The question addressed was at which biaxial strain in the (110) plane the volume per atom of PbTiO3 (P4mm) attains 13.496 Å³, within 0.030 Å³. It was answered by PET-MAD-S 1.6 calculations performed with UPET. For this search, computations are limited to the settings 0, +1, +2 and +3 %.

Initially, +3 % was used, and 13.698 Å³ was obtained.

A value that is too high has been obtained up to this point. Since stretching a crystal usually gives it more volume, the setting +2 % is selected next, and the result is 13.486 Å³.

The tolerance is met, and the search is concluded with two runs in total.